Which of the crystals that contain phosphorus has the wanted minimum direct gap?

Here the question is which of 15 crystals that contain phosphorus reaches a minimum direct gap of 0.754 eV, give or take 0.090 eV. The minimum direct gap is computed for one candidate at a time, with PBE in GPAW. The following table collects the formation energy of the candidates, as obtained in earlier calculations.

| candidate | structure | formation energy (eV/atom) |
|---|---|---|
| Al5InP6 | P3m1 | -0.5507 |
| Al2Ga2AsP3 | Fmm2 | -0.4922 |
| Al2InAs2P | Imm2 | -0.4187 |
| AlPO4 | I-4 | -2.5672 |
| ZnSiAsP | I2_12_12_1 | -0.2550 |
| K2Sn2SbP | P3m1 | -0.3334 |
| Ga4AsP3 | P-4m2 | -0.3893 |
| In4AsP3 | P-4m2 | -0.2509 |
| AlIn4P5 | I-4 | -0.3319 |
| Li4CdP2 | R-3m | -0.5566 |
| AlIn2As2P | P3m1 | -0.3154 |
| AgPN2 | I-42d | 0.0367 |
| In5AsP4 | I-4 | -0.2557 |
| ScAlP2 | P3m1 | -0.7585 |
| Na2Tl2PBr | P4mm | -0.4541 |

Among crystals that contain phosphorus, a higher formation energy has mostly gone with a smaller minimum direct gap in earlier results. This guides which candidate to try next.

Starting with In5AsP4, we obtain 0.274 eV. The result is too low. Going to a lower formation energy leads us to Na2Tl2PBr (formation energy -0.4541 eV/atom), with a result of 0.406 eV. From a straight line through the two most recent results, the target corresponds to a formation energy of about -0.9772 eV/atom. The closest remaining crystal is ScAlP2 (-0.7585 eV/atom), with a result of 1.809 eV. We next take Al5InP6, whose formation energy of -0.5507 eV/atom is closest to the linear estimate of -0.5296 eV/atom from the last two results. It gives 1.639 eV. The value is too high. Al2Ga2AsP3, whose formation energy is higher at -0.4922 eV/atom, comes next and gives 1.582 eV. The outcome of this search is negative. Based on the results in hand and on the rule that steered the choice of candidates, we expected the right crystal to have a formation energy somewhere between -0.4922 eV/atom and -0.4541 eV/atom. The remaining candidates all lie outside that range, so no further run was set up. Of the crystals computed, Na2Tl2PBr gave the nearest value, 0.406 eV.